For MgZnO2 (R3m), which biaxial strain in the (0001) plane gives a mean nearest-neighbour distance of 1.978 Å, to within 0.002 Å? Calculations with PBE, run in VASP, will tell us. Calculations are possible at -4.5, -3, -1.5 and 0 %, but not at any setting in between.

At 0 %, the first calculation gives 1.991 Å. At this stage the value is too high. We know that stretching a crystal usually moves its atoms apart, so we move to −3 % and obtain 1.967 Å. A linear estimate from the last two runs puts the target at about −1.6 %. The nearest setting we can use is −1.5 %, giving 1.979 Å. The target of 1.978 Å is met within the tolerance, and the search ends here.